**The minimum direct gap of YAl3O6 (C2/m) as a function of biaxial strain in the (001) plane**

The task is to find the biaxial strain in the (001) plane that brings the minimum direct gap of YAl3O6 (C2/m) to 4.566 eV within 0.020 eV. To this end, calculations were performed with PBE in VASP. Calculations can be carried out only at the following settings: -1.5, -0.75, 0, +0.75 and +1.5 %.

The initial run was made at +0.75 % and produced 4.367 eV.

The result lies below the target. Since one run alone does not indicate the direction of change, a further calculation was performed at 0 %. It gave 4.466 eV.

A linear estimate from the last two results places the target at about −0.76 %. The run was made at −0.75 %, the closest setting available, and yielded 4.558 eV.

The tolerance is met, and the search is accordingly closed.